## Search among crystals of space group P3m1 that contain carbon for a given band gap

Which of 14 crystals of space group P3m1 that contain carbon has a band gap of 0.56 eV, within 0.08 eV? Candidates are calculated one at a time with WC in GPAW 26.7.0. Geometries were relaxed with PBEsol in a preceding step. The following table gives the mean atomic mass of every candidate, known in advance.

```
candidate	mean atomic mass (u)
Si3Pb3C2	91
SiC	20
TiTaNbC3	60
RbNaCO3	28
ZrSiC2	36
Si3GeC4	26
Si2GeSnC2	45
ZrSi7C8	24
SiC3	16
TaSi2Ge2C	66
NbSi5C6	25
Si7SnC8	26
Ge2Sn5C3	77
Si5SnC6	28
```

Earlier results for crystals of space group P3m1 that contain carbon indicate that those with a higher mean atomic mass mostly have a smaller band gap, and the search uses this.

The search starts with Si5SnC6, whose band gap comes out as 0.69 eV. To lower the result, ZrSiC2 is tried, with a higher mean atomic mass of 36 u. It gives 0.57 eV. This is the crystal being looked for. The search ends after two runs.